We screen 9 point defects in crystals that contain silicon for a maximum gap near the Fermi level of 0.679 eV, with a tolerance of 0.100 eV. Each calculation uses MS2 in GPAW and treats a single candidate. For each candidate, the distance to the site's neighbours is known from previous calculations. These values are shown below.

```
candidate,crystal structure,defect,mean distance to neighbours (Å)
Si,diamond,6.25% Al,2.41
TiSi5C6,P3m1,20% P,1.86
Si3Ge4Sn,Amm2,"25% Sb, +2.4% biaxial strain in the (001) plane",2.67
SiC,P6_3mc,16.7% N,1.87
SiGe7,P3m1,3.57% Ga,2.43
SiGeO4,Cmmm,"25% Ga, −2.25% biaxial strain in the (001) plane",1.92
TiSiO4,F-43m,25% F,1.87
Si2GeC3,P3m1,"Ga-doped, cell of 24 atoms",2.06
Si3Sn,P2/m,16.7% P,2.47
```

The choice of candidates follows a trend in earlier results for point defects in crystals that contain silicon. There, a larger distance to the site's neighbours mostly comes with a smaller maximum gap near the Fermi level.

We start with SiC with 16.7% N, which gives 1.269 eV. The result is too high. We therefore pick a crystal with a larger distance to the site's neighbours: Ga-doped Si2GeC3, at 2.06 Å. It gives 0.830 eV. The value lies above the target, so we move to a larger distance to the site's neighbours. Si with 6.25% Al has 2.41 Å and gives 0.771 eV. With this result inside the tolerance, the search identifies this crystal and stops.